Calculations with PBEsol in VASP were used to establish at which biaxial strain in the (0001) plane the mean nearest-neighbour distance of Mg2ZnO3 (P3m1) comes to 1.969 Å, with a tolerance of 0.001 Å. Calculations are available only at -2.4, -1.6, -0.8 and 0 %.

The first setting tested was 0 %, giving 1.974 Å. Because stretching a crystal usually moves its atoms apart, a result that is too high indicates on which side the next setting lies. -1.6 % was therefore run, giving 1.962 Å. From a straight line through the last two points, the target is expected at approximately -0.67 %, so the nearest available setting, -0.8 %, was used next, giving 1.968 Å. The required value of 1.969 Å is reproduced within the tolerance. No further settings were tried.